The aim is to find, among 10 crystals of space group I-4m2, one with a band gap of 0.63 eV within 0.10 eV. Candidates are calculated one by one using PBEsol in ABINIT.

Values of mean nearest-neighbour distance from earlier calculations are available for all candidates:

| candidate | mean nearest-neighbour distance (Å) |
|---|---|
| NaLu2CuO4 | 2.2143 |
| HfGe2SnO8 | 1.8103 |
| ScNbSi2O8 | 1.6993 |
| InSi | 2.7579 |
| BaSrCu4O4 | 1.9609 |
| Ga3As2P | 2.4095 |
| Al2InSbN2 | 2.0951 |
| HfSiGeSnO8 | 1.7596 |
| GeBi2Te4 | 3.0034 |
| Hf2TiSiO8 | 1.7761 |

Earlier results for crystals of space group I-4m2 show that those with a larger mean nearest-neighbour distance mostly have a smaller band gap, and this guides the choice of the next candidate.

The first candidate is HfGe2SnO8, with a calculated band gap of 2.35 eV.

As the value exceeds the target, a crystal with a larger mean nearest-neighbour distance is chosen next. This is Ga3As2P, at 2.4095 Å, and the result is 0.83 eV.

Too high. The next choice is InSi, whose mean nearest-neighbour distance of 2.7579 Å is larger, and it yields 0.00 eV.

After three runs, the workflow stops without finding a suitable crystal. The rule that guided the search, taken together with the values obtained, places the required mean nearest-neighbour distance between 2.4095 Å and 2.7579 Å. No untried candidate lies within that interval. The nearest value came from Ga3As2P, with 0.83 eV.